A minimum direct gap of 2.01 eV, within 0.10 eV, was sought among 10 crystals of space group P3m1 by calculating one candidate at a time with G0W0@PBE in VASP 6.6.1. The crystal structures had previously been relaxed with r2SCAN. Known values of mean atomic mass for the candidates are given in the table.

| candidate | mean atomic mass (u) |
|---|---|
| SnC | 65.36 |
| Al2Ga3InP6 | 46.98 |
| SiC | 20.05 |
| Al5BN6 | 19.15 |
| InBN2 | 38.41 |
| GeC | 42.32 |
| Si5Ge | 35.51 |
| Ga2InP3 | 57.86 |
| Si5Sn | 43.19 |
| SrGaSiH | 46.61 |

For crystals of space group P3m1, earlier results indicate that the minimum direct gap is mostly smaller where the mean atomic mass is higher. This was taken into account when the candidates were chosen.

1. The first candidate is Si5Sn, whose minimum direct gap was calculated as 0.98 eV.
2. As the value fell short of the target, Si5Ge, whose mean atomic mass is lower at 35.51 u, was calculated next and gave 2.06 eV.

The search was accordingly concluded, this crystal being the one that was looked for.